Among 12 crystals of 5 elements, a crystal with a band gap of 6.490 eV, within 0.200 eV, is sought. Candidates are calculated one after another with G0W0@PBE, using VASP. Prior to these calculations, the structures had been relaxed with r2SCAN.

For all candidates, the mean atomic mass is available beforehand, as listed below.

| candidate | mean atomic mass (u) |
|---|---|
| Mg2ZnCdSeS3 (Cm) | 50.2 |
| BaCaZrTiO6 (F-43m) | 41.2 |
| NaHfNbPbO6 (F-43m) | 59.8 |
| KPH2SeO3 (Cm) | 24.9 |
| MgHfZnSnO6 (R3) | 48.3 |
| AlInHgTe2S2 (C2) | 94.5 |
| HfAlGaMoO8 (Cm) | 41.6 |
| ScAlGaInAs4 (Pm) | 69.5 |
| HfSiGePbO8 (P-1) | 51.2 |
| CsNaYTlCl6 (F-43m) | 66.2 |
| KPTeH2O3 (Cm) | 31.0 |
| CsCdCO3F (P-6m2) | 46.3 |

Among crystals of 5 elements, earlier results indicate that a higher mean atomic mass mostly goes with a smaller band gap. The search uses this as a guide.

The search starts with HfAlGaMoO8, for which the calculation gives 3.512 eV. Since the value falls short of the target, the next candidate should have a lower mean atomic mass. The calculation for KPH2SeO3, whose mean atomic mass is 24.9 u, gives 6.535 eV. This crystal is therefore the one sought, and the search ends here.